Among 12 crystals of space group Pm that contain phosphorus, we looked for a minimum direct gap of 0.84 eV to within 0.04 eV, calculating one candidate at a time with PBE in GPAW.

The table below gives the known mean atomic mass of each candidate.

| candidate | mean atomic mass (u) |
|---|---|
| TaV2PO10 | 34 |
| Ta2NbPO10 | 46 |
| AlGaIn2As2P2 | 67 |
| AlIn3AsP3 | 67 |
| Al2In2SbAs2P | 73 |
| AlGa2InP4 | 51 |
| Al4Sb2AsP | 57 |
| AlIn5P6 | 66 |
| AlIn3As3P | 78 |
| AlGa5As5P | 65 |
| Al2Ga2AsP3 | 45 |
| AlGaIn2P4 | 56 |

We used a trend from earlier results for crystals of space group Pm that contain phosphorus: those with a higher mean atomic mass mostly have a smaller minimum direct gap. A first calculation for AlGa2InP4 gave 1.12 eV. Too high. The next candidate, Al4Sb2AsP, had a higher mean atomic mass of 57 u and came out at 0.82 eV. The result was within the tolerance, and the search ended with this crystal.